**Picking from crystals that contain gallium a crystal with the right band gap**

Among 13 crystals that contain gallium, the aim was to find one whose band gap is 2.049 eV, give or take 0.100 eV. Each candidate was calculated in turn with LDA, using Quantum ESPRESSO 7.5. These calculations start from structures relaxed earlier with PBE. The mean atomic mass of every candidate is already known and is listed below.

```
candidate    structure  mean atomic mass (u)
GaCuO2        P6_3/mmc                    41
GaPO4           P3_121                    27
GaAl3N4           P3m1                    26
AlGa2P3          I-4m2                    43
GaMo3            Pm-3n                    89
AgGaS2           I-42d                    60
Y2GaInO6         P-6m2                    46
AlGa2As3          Imm2                    65
Sc3AlGa4S12         R3                    41
GaIn2SbAs2        P3m1                    95
GaMo4Se8         F-43m                    83
AlGaSbP            R3m                    62
ScGa3O6          P-3m1                    35
```

I chose candidates with one trend in mind: in earlier results for crystals that contain gallium, those with a higher mean atomic mass tend to have a smaller band gap.

I started with GaAl3N4, which came out at 3.229 eV.

Being above the target, this pointed towards a higher mean atomic mass, so I took Y2GaInO6 next, with a mean atomic mass of 46 u, and got 2.063 eV.

This crystal fits the target, so no further candidates needed checking.